### Tuning the distance to the site's neighbours of YScAl4N6 (Cm) by share of N replaced by C

We search for the share of N replaced by C at which the distance to the site's neighbours of YScAl4N6 (Cm) reaches 1.969 Å within 0.003 Å, computing each run with SevenNet-0 in SevenNet 0.13.0. We restrict the calculations to the settings 0, 5.56, 8.33 and 16.67 %, since the setup admits no others.

Starting at 0 %, we find 1.903 Å. The value from the first run is too low. That run used an extreme setting, so the search moves to the one side left open and tries 8.33 %. The result is 1.960 Å.

Since the last step helps but does not reach the target, we move on to 16.67 % and find 1.975 Å. The search ends without a match. Settings 8.33 % and 16.67 % sit next to each other and their results enclose 1.969 Å, yet both miss the tolerance. The nearer one is 16.67 % at 1.975 Å. Interpolating linearly between them gives roughly 13.3 %.